We search for the strain along [100] under uniaxial stress that brings the volume per atom of Ba2ZrSnO6 (P4/mmm) to 14.56 Å³ within 0.01 Å³, using r2SCAN in VASP. The available runs cover -0.5, 0, +0.5 and +1 % and no settings in between.

We start at -0.5 % and obtain 14.48 Å³. The current result is too low, and stretching a crystal usually gives it more volume. The search therefore tries 0 % next and obtains 14.52 Å³. A straight line through the last two runs reaches the target at about +0.50 %. The nearest available setting is +0.5 %, which gives 14.56 Å³. The result lies within the tolerance, which ends the search after three runs.